Which of 10 lutetium-doped crystals has a change in volume per atom of 3.12 %, within 0.20 %? The change in volume per atom is calculated for one candidate at a time with PET-OMat-S in UPET 0.3.1.

The distance to the site's neighbours of each candidate is known from earlier calculations and is listed in the following table.

```
candidate   crystal structure                                                               defect  mean distance to neighbours (Å)
BaLa2MnS5              I4/mcm                                           Lu-doped, cell of 36 atoms                             2.92
Sr3V2O8                  R-3m                                           Lu-doped, cell of 26 atoms                             2.67
LiNbO3                    R3c                                           Lu-doped, cell of 40 atoms                             2.19
Ce2YO3                  P-3m1                                           Lu-doped, cell of 24 atoms                             2.28
CsCaCl3                  Cmmm  Lu-doped, −1.5% biaxial strain in the (110) plane, cell of 30 atoms                             2.59
NaScO2               I4_1/amd                                           Lu-doped, cell of 32 atoms                             2.25
Y3Ge5                   P-62c                                           Lu-doped, cell of 32 atoms                             3.11
WO3                    P4/nmm                                           Lu-doped, cell of 32 atoms                             2.10
ZrTiPb2O6                P4mm                                           Lu-doped, cell of 40 atoms                             2.16
BaSrPt2As2              P-3m1                                           Lu-doped, cell of 24 atoms                             3.33
```

The choice of the next candidate follows a tendency seen in earlier results for lutetium-doped crystals, where a larger distance to the site's neighbours mostly goes with a smaller change in volume per atom.

The first candidate is Lu-doped Ce2YO3, with a change in volume per atom of −0.54 %. The result lies below the target. Moving to a smaller distance to the site's neighbours, we calculate Lu-doped WO3 (distance to the site's neighbours 2.10 Å) and find 4.64 %. A straight line through the last two results puts the target at a distance to the site's neighbours of about 2.15 Å. Of the crystals left, Lu-doped ZrTiPb2O6 comes nearest, with 2.16 Å, and gives 2.99 %. This value agrees with the target of 3.12 % within the tolerance, so this crystal is the one looked for.